Exercise: search 11 crystals of space group P-6m2 for a mean nearest-neighbour distance of 2.4602 Å. The tolerance is 0.0400 Å. We calculate one candidate at a time with LDA in VASP. Each candidate's mean atomic mass is given below. These values are known before the search begins.

```
candidate   mean atomic mass (u)
Y4As2Te3                    98.7
PdPtRu2Si2                  93.3
Ti4AlGeC2                   39.4
Al3InC3                     33.1
Na3ICl2                     44.5
Cd2IBr3                     98.6
VMoN2                       43.7
MnRh3B2C2                   51.2
Sc2GaInS6                   46.7
GaBAsN                      42.4
NbAlMoC                     57.0
```

We can use a trend found in earlier results for crystals of space group P-6m2. In these crystals, the mean nearest-neighbour distance is mostly larger where the mean atomic mass is higher. That guides our choice.

Step 1: calculate Y4As2Te3. The result is 2.9457 Å. The last result lies above the target. We pick NbAlMoC, since its mean atomic mass of 57.0 u is lower. Its result is 2.2858 Å. That value is too low. A higher mean atomic mass should help, so we try PdPtRu2Si2 (93.3 u). The result is 2.4860 Å. This lies within the tolerance. The search therefore stops at this crystal.